Runs at different values of the pressure were performed with EAM in LAMMPS in order to bring the density of Ru (hcp) to 12.54 g/cm³, within 0.01 g/cm³. The set of settings for which runs are possible is limited to 0, 2.5, 5 and 10 GPa.

A first run at 0 GPa gives 12.36 g/cm³. Because pressure raises the density, and the current value is too low, the search was moved to 5 GPa. There, 12.48 g/cm³ was obtained.

The previous step went in the right direction but not far enough. The next calculation is therefore performed further on, at 10 GPa, and gives 12.54 g/cm³. Since the deviation from 12.54 g/cm³ is within the tolerance, this setting was accepted and the search was terminated after three runs.